### Which strain along [100] under uniaxial stress gives NbWMo2 (Cmm2) the mean nearest-neighbour distance we want

This search looks for the strain along [100] under uniaxial stress that gives NbWMo2 (Cmm2) a mean nearest-neighbour distance of 2.741 Å, within 0.001 Å. All runs use PBE in the unnamed code. Runs can only be done at the following settings: -3, -1.5, 0, +1.5 and +3 %.

The first run, at -1.5 %, gives 2.727 Å. Given that stretching a crystal usually moves its atoms apart, and with the last value too low, the search moves on to 0 %. That run gives 2.734 Å. A linear estimate from the last two runs gives about +1.5 %. The nearest setting we can use is +1.5 %, and it gives 2.741 Å. That lands within the tolerance, so we are done after three runs.

Here are all the runs described above, in the order we did them:

| strain (%) | mean nearest-neighbour distance (Å) |
|---|---|
| -1.5 | 2.727 |
| 0 | 2.734 |
| 1.5 | 2.741 |